Finding a crystal with a given minimum direct gap among crystals that contain silicon

In this example we search 10 crystals that contain silicon for a minimum direct gap of 0.5 eV, allowing 0.1 eV, and we calculate the minimum direct gap of one candidate at a time with PBEsol in VASP 6.6.1.

As a guide, the following table gives the known mean atomic mass of each candidate.

\begin{tabular}{lr}
\hline
candidate & mean atomic mass (u) \\
\hline
ZnSiN2 (Pna2\_1) & 30.37 \\
Si4GeSn (I-4m2) & 50.61 \\
VCoSi (half-Heusler) & 45.99 \\
Li2ZnSiS4 (I-4) & 29.45 \\
Si9Ge7 (Pm) & 47.57 \\
MgAg2SiO4 (I-4) & 41.52 \\
Si4SnC5 (Imm2) & 29.11 \\
Li2ZnSiS4 (Pmn2\_1) & 29.45 \\
SiGe2SnO8 (Immm) & 35.00 \\
Si3CO8 (C2/m) & 18.69 \\
\hline
\end{tabular}

Since earlier results for crystals that contain silicon mostly pair a higher mean atomic mass with a smaller minimum direct gap, we can use the mean atomic mass to steer the search among these candidates.

For the first candidate, Si3CO8, the minimum direct gap comes to 3.1 eV. Since the result is too high, MgAg2SiO4 comes next. Its mean atomic mass of 41.52 u is higher. The calculation gives 0.9 eV. A linear estimate from the last two results places the target near a mean atomic mass of 45.67 u. Among those left, VCoSi comes closest with 45.99 u, and the calculation gives 1.0 eV. The rule of thumb fails for VCoSi, whose result lies further from the target, and this reminds us that the mean atomic mass is not the only influence. We carry on with the search. As the last result is too high, we pick Si4GeSn, whose mean atomic mass of 50.61 u is higher, and find 0.2 eV. A straight line through the last two results puts the target at a mean atomic mass of about 48.88 u. Of the crystals left, Si9Ge7 comes nearest, with 47.57 u, and it gives 0.5 eV. This crystal thus meets the target of 0.5 eV within the tolerance, and the search is complete after five runs.